**The pressure at which ZrPtS4 (P2/c) reaches a target band gap**

We sought the pressure at which the band gap of ZrPtS4 (P2/c) reaches 0.6 eV, within 0.1 eV, using r2SCAN+D3(BJ)-ATM calculations in the unnamed code. Structural relaxation was carried out earlier with a separate method, PBE+D3(BJ). Calculations are available only at 0, 1, 2 and 4 GPa.

At 0 GPa, the first calculation gave 1.1 eV. The search began at an extreme setting. That run gave a value above the target. All remaining candidates therefore lie on one side. The next run, at 2 GPa, gives 0.8 eV. Drawing a straight line through the last two results gives about 3.3 GPa for the target. The closest setting available, 4 GPa, gave 0.6 eV. This lies within the tolerance of the target value. No further runs are needed.